For ZrHf2TiN4 (P2/m), we search for the biaxial strain in the (001) plane that brings the volume per atom to 11.005 Å³ within 0.030 Å³. Each run is a PBEsol calculation in VASP. Keep in mind that calculations can be run only at -2, -1, 0, +1 and +2 %, so the answer has to be one of these settings.

We start at +1 % and obtain 11.149 Å³. The result so far is too high, and stretching a crystal usually gives it more volume. On that basis the search continues with 0 %, which returns 11.021 Å³. This is within the tolerance, so the search ends here.